## Finding the biaxial strain in the (0001) plane that gives GaBPN (P3m1) a chosen density

For GaBPN (P3m1), the biaxial strain in the (0001) plane is varied until the density reaches 4.28 g/cm³ within 0.01 g/cm³, with each run calculated by MACE-MPA-0+D3(BJ) in MACE 0.3.16. At settings other than 0, +1.2, +2.4 and +3.6 %, no runs could be done.

A first run at 0 % results in 4.44 g/cm³.

Up to this point the value was too high. It is known that stretching a crystal usually lowers its density, so the search moved to +1.2 % and obtained 4.35 g/cm³.

A straight line through the last two runs reaches the target at about +2.1 %. The nearest available setting is +2.4 %, which gives 4.28 g/cm³.

This meets the target within the tolerance, which ended the search.